## Finding the biaxial strain in the (110) plane that gives Mg2Si (antifluorite) a set in-plane stress

Task: find the biaxial strain in the (110) plane at which the in-plane stress of Mg2Si (antifluorite) reaches 1.2 GPa within 0.1 GPa, using PET-OMAD-S calculations in UPET 0.3.1. Runs are possible only at -1, -0.5, +0.5 and +1 %.

A first run at -1 % yields -1.2 GPa. Because more stretching needs more tensile stress, a value that is too low calls for -0.5 %. Result: -0.6 GPa. Drawing a straight line through the last two results gives roughly +1.00 %. The closest setting, +1 %, yields 1.2 GPa. This is within the tolerance of the target, so the search ends.